## Finding the isotropic strain that gives Sr (fcc) a target volume per atom

We want the isotropic strain at which Sr (fcc) has a volume per atom of 51.85 Å³, give or take 0.30 Å³. The runs below use PBEsol in the unnamed plane-wave code. The settings available are -3, -2.5, -2, -1.5, -1, -0.5, 0, +0.5, +1, +1.5, +2, +2.5 and +3 %. No other values can be run.

Starting at +0.5 %, the run gives 52.72 Å³. The value so far is too high. Since a stretched lattice has more volume per atom, the next setting to try is -2.5 %, and that gives 48.14 Å³. From the last two results, a straight line hits the target at roughly -0.07 %. The nearest setting, 0 %, gives 51.93 Å³. The run at 0 % gives 51.93 Å³, which meets the target of 51.85 Å³. In all, that was three runs.